Which of 9 crystals of two elements has a minimum direct gap of 1.151 eV, within 0.100 eV? The minimum direct gap is calculated for one candidate at a time. The calculations use AM05 in Quantum ESPRESSO. A separate method was used for the structures. They were relaxed with HSE06 first. The table below shows the known mean atomic mass of each candidate.

```
candidate  structure  mean atomic mass (u)
HfO2          Pca2_1                 70.16
Nb2O5           C2/m                 37.97
CdTe             R3m                120.00
HfSe2         Pca2_1                112.14
GeTe             R3m                100.11
ZrO2          Pca2_1                 41.07
MgTe             R3m                 75.95
ZnTe             R3m                 96.49
HfS2          Pca2_1                 80.87
```

The choice is guided by earlier results. In crystals of two elements, the mean atomic mass and the minimum direct gap mostly move in opposite directions. A higher mean atomic mass points to a smaller minimum direct gap. The search begins with CdTe. The minimum direct gap is 0.659 eV. The value falls short. So the search moves to a lower mean atomic mass. Next is HfSe2, with 112.14 u. It yields 1.121 eV. The value lies within the tolerance. The crystal we wanted has been found.